The task is to find, among 11 crystals of space group P4/mmm, a crystal whose effective electron mass is 0.45 mₑ to within 0.01 mₑ. I run LDA calculations in SIESTA for one candidate after another. For the structures themselves I relied on a prior relaxation with r2SCAN.

The following table lists the band gap for every candidate, as known from earlier calculations.

```
candidate   band gap (eV)
BaCaSn2O6           0.845
Sr2NbAlO6           0.422
Ba3HfSn2O9          1.218
BaSrZr2O6           3.072
BaSrHf2O6           3.484
BaCaHf2O6           3.461
Ba3Zr2HfO9          3.073
ScTaSn2O6           1.542
RbKNb2O6            1.337
BaSn2PbO6           0.677
Sr2ScNbO6           0.707
```

Earlier results on crystals of space group P4/mmm link a larger band gap to a larger effective electron mass in most cases, and I rely on that when picking candidates.

The first candidate is BaSn2PbO6. Its effective electron mass comes out as 0.19 mₑ. That is too low, so I turn to a crystal with a larger band gap: BaSrHf2O6, whose band gap is 3.484 eV. It gives 0.45 mₑ. With this crystal I have found the one with 0.45 mₑ, after two runs in all.